We search for the biaxial strain in the (10-10) plane at which the mean nearest-neighbour distance of Se (P3_221) reaches 2.4445 Å within 0.0009 Å, using vdW-DF-cx calculations in VASP 6.6.1. The available settings are limited to -3.6, -2.4, -1.2 and 0 %.

At 0 %, the first calculation yields 2.4619 Å. So far the result is too high. From physics, stretching a crystal usually moves its atoms apart. This points to −1.2 %, and the run gives 2.4561 Å. A straight line through the last two runs reaches the target at about −3.6 %. The nearest available setting is −3.6 %, which gives 2.4439 Å. With 2.4439 Å at −3.6 %, the target of 2.4445 Å is met.

The following table collects every run from this section, in the order of execution.

```
strain (%)  mean nearest-neighbour distance (Å)
0                                        2.4619
−1.2                                     2.4561
−3.6                                     2.4439
```